Minimum direct gap among crystals that contain phosphorus

Which of 13 crystals that contain phosphorus has a minimum direct gap of 1.018 eV, within a tolerance of 0.090 eV? To answer this, the minimum direct gap is computed for each candidate in turn with HSE06 in VASP. Structural relaxation preceded these calculations and was performed with PBEsol. The candidates and their known values of the mean atomic mass are presented in the following table.

```
candidate          mean atomic mass (u)
In8AsP7 (Fmm2)                       76
Al3Ga3AsP5 (P3m1)                    43
Li3P (P6_3/mmc)                      13
Al2GaAs2P (Imm2)                     51
AlIn2As2P (I-4m2)                    73
AlTlAsP (P3m1)                       84
CdSnSbP (R3m)                        96
Cs4P3Cl3 (Cm)                        73
GaIn2As2P (I-4m2)                    80
B4AsP3 (I-42m)                       26
Au3PS4 (Pmn2_1)                      94
BaLi2MgAsPO8 (P3)                    29
AlGa3SbP3 (P3m1)                     56
```

Earlier results for crystals that contain phosphorus show that those with a higher mean atomic mass mostly have a smaller minimum direct gap, and this tendency guides the choice of candidates.

The first calculation concerns Li3P and yields a minimum direct gap of 2.891 eV. Since the value exceeds the target, the search turns to a crystal with a higher mean atomic mass, namely Al3Ga3AsP5 (43 u). The result is 2.120 eV. According to a straight line through the two most recent results, the target corresponds to a mean atomic mass of about 86 u. The candidate closest to this value is AlTlAsP, with 84 u, and it produces 0.843 eV. This result is too low, so a crystal with a lower mean atomic mass is taken next: GaIn2As2P, whose mean atomic mass is 80 u. It gives 0.964 eV. The value lies within the tolerance of the target, and the crystal sought has been identified after four runs.